Finding the strain along [001] under uniaxial stress at which the band gap of SiO2 (rutile) is 4.3 eV, within 0.1 eV, took several PBE calculations in CP2K, which I describe below. Runs are possible only at 0, +1.5, +3 and +4.5 %, so that is the set of settings to choose from.

My starting point was 0 %, and the result there was 4.9 eV. Since the starting run sat at the extreme end of the range and its result was already too high, the search could only move the other way. I tried +1.5 % next and got 4.7 eV. Drawing a straight line through the last two results puts the target at roughly +4.5 %. The closest setting I could use was +4.5 %, and there the result was 4.3 eV. Since this lies within the tolerance, the search was complete after three runs.